At which biaxial strain in the (0001) plane does MoS2 (P6_3/mmc) have an electronic permittivity of 13.320? We accept a deviation of 0.040. The calculations use PBE+D3(BJ) in VASP 6.6.1. Pick the setting from this list: -1.5, 0, +1.5 and +3 %. Other values cannot be run.

Run 1 is at -1.5 %. We get 12.605. Our first run took an end setting. The value came out too low. So we can only move in one direction. We try 0 % and get 12.739. The result moved toward the target but did not reach it. So we go on to +1.5 % and get 12.979. From the last two runs, a straight line points to about +3.6 %. We use +3 %, the nearest available setting. The result is 13.316. This is close enough to 13.320. We stop after four runs.